Wanted is the biaxial strain in the (010) plane at which the volume per atom of MgZnO2 (Cm) comes to 11.75 Å³, give or take 0.01 Å³. The answer comes from calculations with PBEsol in VASP. Results can be obtained at -1, -0.5, 0, +0.5 and +1 % only.

The first run, at 0 %, gives 11.86 Å³.

So far the value is too high. It is known that stretching a crystal usually gives it more volume. This points to −1 % as the next setting. The result is 11.75 Å³. This matches the target of 11.75 Å³ within the tolerance. The search stops here.